# Crystals that contain lead: locating a target Young's modulus

Calculations with SevenNet-0 in SevenNet, done one candidate at a time, are used to find which of 11 crystals that contain lead has a Young's modulus of 109 GPa within 4 GPa. Earlier calculations give the formation energy of each candidate, as listed below.

```json
[
  {"candidate": "Pb3BPO3 (P6_3/mmc)", "formation energy (eV/atom)": -1.149},
  {"candidate": "MnPbSe2 (I4_1/amd)", "formation energy (eV/atom)": -0.465},
  {"candidate": "GePbO4 (Cmmm)", "formation energy (eV/atom)": -1.161},
  {"candidate": "SnPb6Se7 (R-3)", "formation energy (eV/atom)": -0.553},
  {"candidate": "HfTiPb2O6 (P4mm)", "formation energy (eV/atom)": -2.479},
  {"candidate": "CaPbS2 (R-3m)", "formation energy (eV/atom)": -1.326},
  {"candidate": "TiPbTeO2 (P4/mmm)", "formation energy (eV/atom)": -1.250},
  {"candidate": "EuPbTe2 (R-3m)", "formation energy (eV/atom)": -1.057},
  {"candidate": "SnPbB2O6 (R-3)", "formation energy (eV/atom)": -2.027},
  {"candidate": "Mn4Co8Pb3Sb (Pm-3m)", "formation energy (eV/atom)": 0.155},
  {"candidate": "TiSiPb2O6 (P4/mmm)", "formation energy (eV/atom)": -2.079}
]
```

For crystals that contain lead, earlier results show that the Young's modulus is mostly lower where the formation energy is higher. This rule guides which candidate comes next.

1. For CaPbS2, the first candidate, the calculation gives 71 GPa.
2. Since the result falls short of the target, SnPbB2O6 follows, its formation energy being lower at -2.027 eV/atom. The result is 107 GPa.

With this result, the crystal sought has been found, and the search stops after two runs.